Among 11 crystals of space group P4mm, we look for a mean nearest-neighbour distance of 2.516 Å. A deviation of up to 0.020 Å is accepted. Candidates are calculated one by one with PBEsol, using VASP 6.6.1. Known in advance: the mean atomic mass of each candidate. Here it is:

\begin{tabular}{lr}
\hline
candidate & mean atomic mass (u) \\
\hline
Ti2TaWN2 & 81 \\
Nb2Cr2CN & 53 \\
Pt2SiGe & 123 \\
ZrTi2Pb3O9 & 64 \\
TaNb2VO10 & 41 \\
Ti2GePbO6 & 47 \\
BaNb2PbO6 & 63 \\
AlCoNiCu & 52 \\
TiNiCuW & 88 \\
CoRuSi2 & 54 \\
Al2CuPt & 78 \\
\hline
\end{tabular}

Among crystals of space group P4mm, earlier results link mean atomic mass and mean nearest-neighbour distance: those with a higher mean atomic mass mostly have a larger mean nearest-neighbour distance. This helps us pick.

For TaNb2VO10, the first candidate, the mean nearest-neighbour distance is 1.851 Å.

Since the result is too low, we choose a crystal with a higher mean atomic mass. This is TiNiCuW, at 88 u. Its result is 2.522 Å.

So the search ends with this crystal, close enough to 2.516 Å.